We search for the pressure that gives Sc3Si2N3O4 (I-4m2) a change in volume per atom of −2.86 % within 0.10 %. The change in volume per atom is calculated with PBEsol in Quantum ESPRESSO. Only the settings 2.5, 5, 7.5 and 10 GPa are available for calculation.

A first calculation at 10 GPa gives −3.72 %.

At the starting setting, which lies at one end of the range, the value came out too low. All remaining candidates lie on one side of this setting. Of these, 7.5 GPa was run next. Its result is −2.85 %.

The deviation from −2.86 % is within the tolerance. In total, the search took two runs.

Interpolating between the runs, the exact target of −2.86 % lies at about 7.53 GPa.